This entry tracks the search for the biaxial strain in the (100) plane that brings the band gap of SnO2 (rutile) to 0.969 eV, within 0.010 eV, using OFR2 calculations in VASP. We only have calculations at -0.75, 0, +0.75 and +1.5 %, so those are the settings to choose from.

A first calculation at +1.5 % comes out at 0.894 eV. At the end of the range, the first run gave a value that is too low. That leaves settings on one side only. Next is 0 %, which gives 1.043 eV. Drawing a straight line through the last two results puts the target near +0.74 %. The nearest setting we can use is +0.75 %, with a result of 0.968 eV. That result is within the tolerance, which ends the search.